### Search among crystals that contain caesium for a target band gap

Which of 9 crystals that contain caesium has a band gap of 2.88 eV, within 0.20 eV? The band gap is calculated with PBE in VASP 6.6.1, one candidate at a time. The formation energy of each candidate, known from earlier calculations, is listed below.

\begin{tabular}{lrr}
\hline
candidate & structure & formation energy (eV/atom) \\
\hline
CsPb4As3 & P4/mmm & -0.11 \\
Cs2Sn2Br3Cl3 & Amm2 & -1.41 \\
CsTlCl3 & Fm-3m & -1.35 \\
CsAu3Se2 & P-3m1 & -0.50 \\
Cs2AuPtO6 & Fm-3m & -0.30 \\
Cs2AlAuI6 & P4/mmm & -0.95 \\
Cs2TeCl6 & Fm-3m & -1.36 \\
CsK3Br4 & Im-3m & -1.76 \\
CsLiMoO4 & I-4 & -2.24 \\
\hline
\end{tabular}

Among crystals that contain caesium, those with a higher formation energy have mostly had a smaller band gap in earlier results, and the search uses this. For Cs2AlAuI6, the first candidate, the band gap is 0.00 eV. The value falls short of the target, so the next candidate has a lower formation energy. CsLiMoO4, at −2.24 eV/atom, gives 4.40 eV. Drawing a straight line through the two most recent results points to a formation energy of roughly −1.79 eV/atom. Among the candidates left, CsK3Br4 lies closest, at −1.76 eV/atom, and its calculation returned 3.81 eV. Too high. Next is a crystal with a higher formation energy: Cs2TeCl6, at −1.36 eV/atom. It gives 2.77 eV. The result is within the tolerance. This crystal is the one sought, found after four runs.